Aim: find the strain along [110] under uniaxial stress at which CdSe (zinc blende) has a volume per atom of 29.04 Å³, within 0.02 Å³, using r2SCAN in the unnamed code. Calculations can be done at -3, -1.5, 0, +1.5 and +3 % and at no other settings.

At 0 %, the first run gives 28.84 Å³. The value so far is too low. Since stretching a crystal usually gives it more volume, the next run uses +3 %, which gives 29.05 Å³. This meets the target of 29.04 Å³ within tolerance, and no further runs are needed.